We ask at which pressure the shortest interatomic distance of SrVO3 (cubic perovskite) reaches 1.927 Å, within 0.001 Å, and answer with r2SCAN calculations in the unnamed plane-wave code. Runs are available at -2, -1, 0, 0.3, 0.7, 1.5, 3, 5, 7, 7.5, 10, 15, 30, 50, 75 and 100 GPa and at no other setting.

The search begins at 50 GPa, which gives 1.808 Å. With the value too low, the study turns to the side that the physics favours, because pressure usually brings the atoms closer together. It runs 15 GPa and obtains 1.877 Å.

Drawing a straight line through the last two results places the target near -10.36 GPa. We take -2 GPa, the nearest setting we can use, and obtain 1.927 Å. The result lies within the tolerance, which ends the search after three runs.